Goal: find the pressure at which the lattice parameter b of AlB3N4 (C2/m) is 2.604 Å, give or take 0.002 Å. The calculations are done with PBE+D3(BJ) in VASP 6.6.1. Runs can only be done at the following settings: 0, 2, 4 and 6 GPa.

Our first run is at 0 GPa, with a result of 2.609 Å. Running 4 GPa next gives 2.593 Å. The choice of side comes from the fact that pressure usually shortens the lattice parameters, and the value before it was too high. From a straight line through the last two points, the target should be at roughly 1.2 GPa. At 2 GPa, the nearest setting, we get 2.601 Å. Between the neighbouring settings 0 GPa and 2 GPa, the result passes 2.604 Å, but neither run is close enough to count. The best we have is 2 GPa, with 2.601 Å. If the result changed linearly between the two, the target would be reached at about 1.2 GPa.